Setting the uniaxial stress of GaAlN2 (R3m) by variation of strain along [11-20] under uniaxial stress

At which strain along [11-20] under uniaxial stress does the uniaxial stress of GaAlN2 (R3m) reach -1.974 GPa, within 0.400 GPa? This is determined by calculations with SevenNet-0+D3(BJ) in SevenNet. Only the settings -1.5, -0.75, +0.75 and +1.5 % are available for calculation.

Starting at +0.75 %, a value of 1.860 GPa is found. Result so far: too high. It is known that more stretching needs more tensile stress. Accordingly, -1.5 % was run next and gave -4.147 GPa.

The last two runs, joined by a straight line, put the target near -0.69 %. At -0.75 %, the nearest available setting, -2.072 GPa is obtained. The value is within the tolerance, and the search was stopped here, after three runs.